# Selecting from crystals of space group Cmmm that contain oxygen by volume per atom

Using vdW-DF-cx in SIESTA, we calculate the volume per atom of one candidate after another from 14 crystals of space group Cmmm that contain oxygen until one comes within 0.2 Å³ of 11.5 Å³. For each candidate we already know the mean atomic mass, as listed below.

```
candidate   mean atomic mass (u)
Ba3ZrHf2O9                    67
InWO4                         60
LiGaO2                        27
TiGeO4                        31
RuPbO4                        62
NbBiO4                        61
LiLa4CuO8                     54
VRuO4                         36
BiSbO4                        66
GaInO2                        54
Ta2MoO8                       53
GaAgO2                        52
TaBiO4                        76
SiGeO4                        27
```

Within crystals of space group Cmmm that contain oxygen, earlier calculations suggest that a higher mean atomic mass usually comes with a larger volume per atom. That tendency guides which candidate is tried next.

We start with TaBiO4. Its volume per atom is 14.4 Å³. As the result lies above the target, the next choice is InWO4, with a lower mean atomic mass of 60 u. It gives 12.3 Å³. Since the value exceeds the target, the next candidate should have a lower mean atomic mass. This is LiLa4CuO8, at 54 u, which yields 13.0 Å³. Here the rule of thumb fails, as LiLa4CuO8 is further from the target. Since mean atomic mass is not all that counts, we proceed with the search. Since the value exceeds the target, the next candidate should have a lower mean atomic mass. This is GaAgO2, at 52 u, which yields 14.7 Å³. The result for GaAgO2 runs against the expected tendency and moves away from the target. Other things besides mean atomic mass must play a part, so the search continues. As the result lies above the target, the next choice is LiGaO2, with a lower mean atomic mass of 27 u. It gives 11.5 Å³. LiGaO2 meets the target with 11.5 Å³, after five runs.